Finding the biaxial strain in the (001) plane at which Al2CuRh (P4mm) reached a chosen volume per atom

The question was at which biaxial strain in the (001) plane Al2CuRh (P4mm) would have a volume per atom of 13.329 Å³, to within 0.030 Å³. Calculations with PET-MAD-S 1.6 in UPET 0.3.1 were used to answer it. Calculations could be done only for the settings -2, -1, 0, +1 and +2 %, and no values between or beyond these were available.

I started at +2 %, which gave 13.930 Å³.

At this point the value was too high. From physics, stretching a crystal usually gives it more volume. Following this, +1 % was run next and gave 13.757 Å³.

The last step had gone in the right direction but not far enough, so the next run was at −1 %, further on. This gave 13.446 Å³.

A linear estimate from the last two runs put the target at about −1.8 %. The closest setting available was −2 %, and the run there gave 13.311 Å³.

This result was close enough to the target of 13.329 Å³, and the search was stopped after four runs.